Runs with PBEsol in VASP are used to find the share of Sc replaced by Ni that brings the lattice parameter a of ScAl (CsCl type) to 3.01 Å, within 0.02 Å. Calculations are available only at 0, 25, 75 and 100 %.

The first result, at 25 %, is 3.26 Å.

This is too high, and one run does not show which way to go, so a second run follows at 100 %. It gives 2.86 Å.

By a straight line through the last two points the target lies at about 72 %. The run at 75 %, nearest to it, gives 3.01 Å.

At 75 %, with 3.01 Å, the target of 3.01 Å is met after three runs.